Which pressure gives Li2O (antifluorite) a band gap of 9.400 eV? We accept results within 0.010 eV. The calculations use GPAW with GLLB-SC. The structures used here come from an earlier relaxation with PBEsol. The choice is limited to 0, 3, 6 and 9 GPa. A run at a setting in between is not possible.

We start at 0 GPa. The result is 9.184 eV. We started at an extreme setting. The value there is too low. This leaves settings on one side only. Next comes 3 GPa, with a result of 9.297 eV. Fit a straight line to the last two points. It predicts the target at about 5.7 GPa. So we try 6 GPa, which gives 9.359 eV. A straight line through the last two runs reaches the target at about 8.0 GPa. The nearest available setting is 9 GPa. It gives 9.407 eV. The value matches 9.400 eV within the tolerance, and no further run is needed.